Calculations with PET-OMat-S in UPET, made one candidate at a time, are used to find which of 14 crystals with the wurtzite structure reaches a maximum zone-centre phonon frequency without LO shift of 154 cm⁻¹, within 30 cm⁻¹. Previous calculations supply the mean nearest-neighbour distance of all the candidates, gathered in the table below.

```
candidate  mean nearest-neighbour distance (Å)
InP                                     2.5783
CdTe                                    2.8689
AlAs                                    2.4801
MgO                                     1.9934
ZnS                                     2.3589
ZnTe                                    2.6774
AlP                                     2.3827
GaP                                     2.3829
AlSb                                    2.6957
LiCl                                    2.3841
GeSn                                    2.6899
AcN                                     2.5448
BN                                      1.5661
BP                                      1.9653
```

Looking at earlier results for crystals with the wurtzite structure, a larger mean nearest-neighbour distance generally comes with a lower maximum zone-centre phonon frequency without LO shift. This trend, limited to crystals with the wurtzite structure, shapes the search.

The search opens with AlAs, and the result is 351 cm⁻¹.

Since the value is above the target, a crystal with a larger mean nearest-neighbour distance comes next. GeSn, whose mean nearest-neighbour distance is 2.6899 Å, yields 220 cm⁻¹.

A straight line through the last two results puts the target at a mean nearest-neighbour distance of about 2.7956 Å. The nearest of the remaining candidates is CdTe, at 2.8689 Å, and it gives 134 cm⁻¹.

This crystal is the one the search set out to find.